Among 15 crystals of space group Ama2, one with a density of 3.69 g/cm³, within 0.20 g/cm³, is sought. Candidates are calculated one at a time with PET-MAD-S 1.6 in UPET 0.3.1. The table gives the mean atomic mass, already known, for every candidate.

```
candidate     mean atomic mass (u)
In2CdSe4                     93.99
Cu2ZnSnS4                    54.93
Mg2AlAgS4                    38.96
CdAg2SnSe2S2                 83.62
In2CdTe4                    121.78
ZnGa2S4                      47.58
HfWN2                        97.59
Nb2VNi                       73.86
SiSn                         73.40
In2CdS4                      67.18
Al2CuAgTe4                   91.97
Ca2SnS4                      46.73
LiTaAlP3                     51.30
KTaCu2Se4                    82.88
SiC                          20.05
```

Earlier results for crystals of space group Ama2 link mean atomic mass and density: where the mean atomic mass is higher, the density is mostly higher. This rule guides the search.

The first candidate is SiSn, and its density comes out as 4.47 g/cm³. That lies above the target. Choosing a lower mean atomic mass leads to In2CdS4, at 67.18 u, which gives 4.25 g/cm³. The last two results, joined by a straight line, suggest a mean atomic mass of about 51.35 u. Among the remaining crystals, LiTaAlP3 at 51.30 u is closest. It gives 4.26 g/cm³. Against expectation, the value for LiTaAlP3 moves off target. Other factors besides mean atomic mass play a part, and the search goes on. Since the value is too high, Ca2SnS4 follows, with its lower mean atomic mass of 46.73 u. The result is 3.15 g/cm³. That is too low, so a crystal with a higher mean atomic mass comes next: ZnGa2S4, with 47.58 u. It gives 3.76 g/cm³. This crystal is the one that was looked for, so the search ends here.